The task is to find the pressure that brings the density of states near the Fermi level of TaVS5 (I4mm) to 0.490 states/eV per atom, within 0.004 states/eV per atom. Each run is a calculation with r2SCAN in VASP. Before these calculations, all structures were relaxed with PBEsol. Runs are possible at 0, 1.5, 3, 4.5 and 6 GPa, and at no other setting.

At 0 GPa, the starting point, the value is 0.541 states/eV per atom. The value from the first run is too high. That run used the outermost setting, so nothing lies further in that direction. We therefore turn to 3 GPa, and obtain 0.503 states/eV per atom. A linear estimate from the last two results points to about 4.0 GPa. We take the closest setting, 4.5 GPa, and obtain 0.483 states/eV per atom. Neither 3 GPa nor 4.5 GPa gives a result within the tolerance, although the target of 0.490 states/eV per atom lies between them. No other setting lies in between. The closest result is 0.483 states/eV per atom, from 4.5 GPa. A straight line between the two points meets the target near 4.0 GPa.

The following table summarises the runs. The order is that in which they were carried out.

<table>
<tr><th>pressure (GPa)</th><th>DOS within 0.2 eV of the Fermi level (states/eV per atom)</th></tr>
<tr><td>0</td><td>0.541</td></tr>
<tr><td>3</td><td>0.503</td></tr>
<tr><td>4.5</td><td>0.483</td></tr>
</table>